Biaxial strain in the (0001) plane required for a target minimum direct gap in ZnGeN2 (R-3m)

A target minimum direct gap of 1.31 eV, with a tolerance of 0.01 eV, is set for ZnGeN2 (R-3m). The required biaxial strain in the (0001) plane is located by calculations with PBEsol+D3 in GPAW 26.7.0. No settings other than -3.6, -2.4, -1.2 and 0 % can be used for runs.

The initial calculation is performed at -2.4 % and yields 1.23 eV.

A second run at 0 % is needed, because the first value is too low and one run gives no direction. It yields 1.08 eV.

From a straight line through the two most recent results, the target is expected near -3.7 %. At -3.6 %, the closest available setting, 1.31 eV is obtained.

With this, 1.31 eV is reached within the tolerance, and no further setting is tried.

All runs described above are listed below in the order in which they were made.

| strain (%) | minimum direct gap (eV) |
|---|---|
| -2.4 | 1.23 |
| 0 | 1.08 |
| -3.6 | 1.31 |